### Finding the right pressure for a chosen mean nearest-neighbour distance in InCoNi (P6_3/mmc)

At which pressure does the mean nearest-neighbour distance of InCoNi (P6_3/mmc) reach 2.537 Å, to within 0.004 Å? Calculations with PBE in VASP can answer that. Runs are possible at 0, 4, 8, 12 and 16 GPa, and at no other settings.

The search opens at 8 GPa, with a result of 2.491 Å. The result so far is too low, and physics points the way: pressure usually brings the atoms closer together. Moving accordingly to 0 GPa gives 2.535 Å. Close enough: the search is complete.